Among 10 crystals of space group R-3m that contain nitrogen, I want the one whose elastic constant C11 comes to 249 GPa within 10 GPa. The elastic constant C11 is calculated with PBEsol in the unnamed plane-wave code, candidate by candidate.

Earlier calculations give the following formation energy for the candidates:

```
candidate	formation energy (eV/atom)
Mg2Ni3N	0.118
Ti3Nb2N5	-1.623
MgZn3C4N8	-0.188
Zn2InN	0.173
Sc2AlIn2N5	-0.949
Ga3AlN4	-0.447
ScGaN2	-1.080
Zr3NbC2N2	-1.386
LaHfN2	-1.711
Ca3MgC4N8	-0.847
```

My choice follows earlier results for crystals of space group R-3m that contain nitrogen, in which a higher formation energy mostly came with a lower elastic constant C11. I start with LaHfN2: 343 GPa. Too high, so next a crystal with a higher formation energy: Zr3NbC2N2, at -1.386 eV/atom. It gives 508 GPa. Against the rule of thumb, Zr3NbC2N2 takes me further from the target. The formation energy alone does not decide it, and I go on. Since the value is too high, I pick Ga3AlN4, whose formation energy is higher at -0.447 eV/atom. Result: 510 GPa. For Ga3AlN4 the value went the wrong way despite its formation energy, so the rule of thumb does not hold every time. The search continues. Since the value is too high, I pick Zn2InN, whose formation energy is higher at 0.173 eV/atom. Result: 165 GPa. A straight line through the last two results puts the target at a formation energy of about 0.022 eV/atom. Of the candidates left, Mg2Ni3N is nearest (0.118 eV/atom), and it gives 248 GPa. That is the one. I stop here.